The search covers 15 crystals that contain manganese, looking for a maximum zone-centre phonon frequency without LO shift of 215 cm⁻¹ within 20 cm⁻¹, and each candidate is calculated individually with r2SCAN in VASP.

Each candidate comes with a known mean atomic mass, listed here.

| candidate | mean atomic mass (u) |
|---|---|
| BaMnO3 (P6_3/mmc) | 48.05 |
| MnRu (CsCl type) | 78.00 |
| MnAlCo2 (Heusler) | 49.95 |
| MnNi2 (CdI2 type) | 57.44 |
| MnPtP (half-Heusler) | 93.66 |
| MnAlFe2 (Heusler) | 48.40 |
| MnO (rock salt) | 35.47 |
| Ba2MnWO6 (Fm-3m) | 60.94 |
| MnCr2S4 (spinel) | 41.02 |
| MgMn3Te4 (P-43m) | 87.44 |
| MnAlCu2 (Heusler) | 52.25 |
| Mn3RhN (Pm-3m) | 56.35 |
| MnFe2 (CdI2 type) | 55.54 |
| MnN (zinc blende) | 34.47 |
| MnAuSn (half-Heusler) | 123.54 |

Earlier results for crystals that contain manganese show that those with a higher mean atomic mass mostly have a lower maximum zone-centre phonon frequency without LO shift, which helps guide the choice of the next candidate.

For the first candidate, MnO, the calculated maximum zone-centre phonon frequency without LO shift is 266 cm⁻¹.

As the result lies above the target, the search continues with MnCr2S4, where the mean atomic mass is higher at 41.02 u, and obtains 365 cm⁻¹.

For MnCr2S4 the value went the wrong way despite the rule of thumb, which shows that the mean atomic mass alone does not decide the outcome. Even so, the search goes on. As the result lies above the target, the search continues with Ba2MnWO6, where the mean atomic mass is higher at 60.94 u, and obtains 806 cm⁻¹.

The result for Ba2MnWO6 moved away from the target, against the rule of thumb, so the mean atomic mass is evidently not all that matters. The search continues regardless. As the result lies above the target, the search continues with MnAuSn, where the mean atomic mass is higher at 123.54 u, and obtains 157 cm⁻¹.

The result is too low, so a crystal whose mean atomic mass is lower comes next. That is MnPtP (93.66 u), which gives 223 cm⁻¹.

This is the crystal we were looking for, so the search stops here.